The question was which of 8 crystals that contain gold had an effective electron mass of 0.907 mₑ, within 0.030 mₑ. The effective electron mass was calculated for one candidate at a time with WC in FLEUR. The structures used here had previously been relaxed with PBEsol.

The band gap of each candidate was already known from earlier calculations and is listed below.

| candidate | band gap (eV) |
|---|---|
| HfAlAu (half-Heusler) | 0.67 |
| NbAu3Te3Se (R3m) | 0.80 |
| NbAu3Se4 (P-43m) | 0.41 |
| GaAuO3 (C2/c) | 1.31 |
| CsAu (CsCl type) | 0.83 |
| AlAuO3 (C2/c) | 1.33 |
| KAuO2 (P2_1/c) | 0.90 |
| LiAuS2 (Pnnm) | 0.91 |

Earlier results for crystals that contain gold showed that those with a larger band gap mostly had a larger effective electron mass, and this guided the choice of candidates. The calculation for NbAu3Se4, the first candidate, gave 0.185 mₑ. To bring the value up, the search moved to a larger band gap: LiAuS2, with 0.91 eV, gave 0.798 mₑ. The value fell short of the target, and GaAuO3, whose band gap of 1.31 eV was larger, was calculated next. It gave 0.904 mₑ. The search therefore ended with this crystal, which came within the tolerance of the target.